We want to find the biaxial strain in the (100) plane at which Al5Cu3Ag2 (Cm) has a volume per atom of 14.872 Å³, give or take 0.020 Å³. The runs use r2SCAN in VASP. Only the settings -2.4, -1.6, -0.8 and 0 % can be computed, and the search is restricted to these values.

At 0 %, the first calculation gives 15.177 Å³. The result so far is too high, and stretching a crystal usually gives it more volume. On that basis the search continues with -0.8 %, which returns 15.025 Å³. From the last two runs, a linear estimate gives about -1.61 %. At -1.6 %, the nearest available setting, the result is 14.870 Å³. Since this is within the tolerance, we stop here.